# LiScF4 (R-3m): finding the pressure that gives the wanted lattice parameter c

I want to know at which pressure the lattice parameter c of LiScF4 (R-3m) reaches 16.304 Å, within 0.050 Å. I answer this with PBE calculations in Quantum ESPRESSO 7.5. The available runs cover 0, 2.5, 5 and 7.5 GPa and nothing in between.

The first run, at 0 GPa, gives 17.249 Å.

With the value too high, I used what is known from physics: pressure usually shortens the lattice parameters. That pointed me to 5 GPa, and the run gave 16.545 Å.

A linear estimate gives about 6.7 GPa. The nearest available setting is 7.5 GPa, and there the value is 16.273 Å.

That is close enough, so no further runs were needed.